Target mean nearest-neighbour distance for MgHf2O5 (Cmcm) through adjustment of the pressure

This section describes a search: at which pressure does the mean nearest-neighbour distance of MgHf2O5 (Cmcm) come to 1.986 Å, within 0.001 Å? The calculations were done with PBEsol, using VASP. Only the settings 0, 2.5, 5 and 7.5 GPa can be computed, and the search is restricted to these values.

A first run at 0 GPa yields 2.008 Å.

The result so far is too high, and pressure usually brings the atoms closer together. On that basis the search continues with 5 GPa, which returns 1.993 Å.

Drawing a straight line through the last two results, we expect the target at about 7.3 GPa. The nearest setting we can use is 7.5 GPa, and it gives 1.986 Å.

That is close enough to the target of 1.986 Å, and the search stops after three runs.